We want the in-plane stress of Ta (bcc) to come to 1.6 GPa, within 0.3 GPa, and ask which biaxial strain in the (001) plane achieves this. The answer comes from PBE calculations in VASP. The choice is restricted to -1.5, -0.75, +0.75 and +1.5 %, since these are the only settings at which a run can be made.

The first run, at −1.5 %, gives −3.6 GPa. So far the value is too low. Physics gives a clear hint here: more stretching needs more tensile stress. Following that hint, we move to −0.75 % and obtain −1.7 GPa. A straight line through the last two runs reaches the target at about +0.55 %. The nearest setting available is +0.75 %, which gives 1.6 GPa. This meets the tolerance, and no further runs are needed.